This section searches 10 crystals that contain magnesium for one with a formation energy of −2.825 eV/atom to within 0.090 eV/atom, calculating the formation energy of each candidate in turn with MACE-MPA-0 in MACE. The candidates and their mean nearest-neighbour distance, taken from earlier calculations:

| candidate | structure | mean nearest-neighbour distance (Å) |
|---|---|---|
| MgGaNi2 | Heusler | 2.570 |
| Mg3B2O6 | Pnnm | 1.580 |
| MgZnCd2O4 | P1 | 2.052 |
| MgOsO3 | R-3c | 1.972 |
| MgPb2Se2S | Immm | 2.835 |
| MgSb2O6 | P-42_1m | 1.960 |
| CaMgCuO3 | Imm2 | 2.003 |
| MgSnO2 | P3m1 | 2.091 |
| Mg4SiGeO8 | F-43m | 1.837 |
| MgHg4S5 | R3m | 2.561 |

Among crystals that contain magnesium, a larger mean nearest-neighbour distance mostly goes with a higher formation energy, according to earlier results. The choice of the next candidate follows this trend.

The first candidate is MgSb2O6. Its formation energy comes out as −1.804 eV/atom.

Above target, so the next choice is Mg3B2O6, with a smaller mean nearest-neighbour distance of 1.580 Å. It yields −2.804 eV/atom.

This is within the tolerance of the target, so this crystal is the one sought.